Which of the films with (110) faces that contain boron has the wanted work function?

The task is to find which of 9 films with (110) faces that contain boron has a work function of 4.563 eV, within 0.020 eV. For this, the work function of one candidate after another is calculated with PBEsol, using GPAW. The mean nearest-neighbour distance of each candidate is known from earlier calculations and is listed in the following table.

```
candidate   crystal structure    film  mean nearest-neighbour distance (Å)
MoB4(110)                Immm   5.1 Å                                 1.81
FeNiB(110)               Fmmm   5.3 Å                                 2.04
CaB6(110)               Pm-3m  14.6 Å                                 1.85
BP(110)           zinc blende   4.8 Å                                 1.92
SrB6(110)               Pm-3m   8.9 Å                                 1.87
LaB6(110)               Pm-3m   8.8 Å                                 1.86
BeAlB(110)       half-Heusler   8.7 Å                                 2.11
BaB6(110)               Pm-3m  12.0 Å                                 1.90
FeCoB(110)               Fmmm   7.1 Å                                 2.03
```

The choice of candidates can be guided by earlier results for films with (110) faces that contain boron. In those, the work function was mostly smaller when the mean nearest-neighbour distance was larger.

To begin with, the work function of CaB6(110) is calculated. It is 5.136 eV.

The result lies above the target. For this reason FeCoB(110) is taken next, as its mean nearest-neighbour distance is larger (2.03 Å). A value of 4.563 eV is obtained.

This result lies within the tolerance, and the search among the crystals is stopped here after two runs.